In this protocol the pressure is varied until the change in volume per atom of ReMoTe4 (P-6m2), calculated with rev-vdW-DF2 in Quantum ESPRESSO, matches -13.833 % within 0.400 %. The setup permits computations at 2, 4, 6 and 8 GPa, and no further settings are included in the series.

The search opens with a run at 4 GPa, which gives -8.947 %. The first value is above the target, and to learn which direction to take, we perform a second run at 6 GPa, where the result is -11.776 %. The linear estimate from the last two runs places the target at roughly 7.5 GPa, so the next run is made at 8 GPa, the nearest setting available. It gives -13.931 %. That is close enough to the target, so the search stops at this point, having taken three runs.